The band gap of InAlN2 (P3m1) should come to 1.54 eV, within 0.02 eV. Calculations in ABINIT 10.8.3 with G0W0@PBE show at which strain along [0001] under uniaxial stress this happens. The geometries are those relaxed beforehand with PBEsol. Runs are possible only at -1.5, -0.75, 0, +0.75 and +1.5 %.

A run at +0.75 % opens the search with 1.63 eV. This exceeds the target, but one result cannot say which way to move. A second run at 0 % gives 1.71 eV. The linear estimate from the last two runs is about +1.59 %. We run at +1.5 %, the closest available setting, and get 1.53 eV. This meets the target of 1.54 eV within the tolerance, and the search stops.

In order of execution, the runs are as follows.

\begin{tabular}{lr}
\hline
strain (\%) & band gap (eV) \\
\hline
0.75 & 1.63 \\
0 & 1.71 \\
1.5 & 1.53 \\
\hline
\end{tabular}